The question considered here is which of 12 crystals that contain molybdenum has a density of 11.4 g/cm³, within 0.3 g/cm³. The density is calculated for one candidate at a time with MACE-MPA-0 in MACE 0.3.16. The candidates, together with their known mean atomic mass, are as follows:

```
candidate	mean atomic mass (u)
Cr7MoN8 (Cm)	35.75
CoNiIrMo (Pmmm)	101.45
Y6MoO12 (R-3)	43.23
Co3Mo3SiGe2 (P-6)	70.89
Cr2Mo2CN3 (P3m1)	43.74
Mo2Si3C5 (P3m1)	33.62
RuMoSi4 (Cmme)	51.56
NbMo2 (P-3m1)	94.94
TaVMo (P3m1)	109.28
IrMo2 (fluorite)	128.04
TaW2Mo3 (Cmm2)	139.41
Cr3Mo3CN5 (P3m1)	43.82
```

The selection is guided by a trend found earlier for crystals that contain molybdenum: those with a higher mean atomic mass tend to have a higher density.

The search begins with Y6MoO12. Its density is calculated to be 5.1 g/cm³. As the result falls short of the target, the next candidate should have a higher mean atomic mass. IrMo2, with 128.04 u, gives 11.9 g/cm³. A straight line through the last two results places the target at a mean atomic mass of about 121.80 u. Of the remaining candidates, TaVMo comes nearest (109.28 u), and it gives 11.4 g/cm³. This crystal is the one sought, and the search concludes after three runs.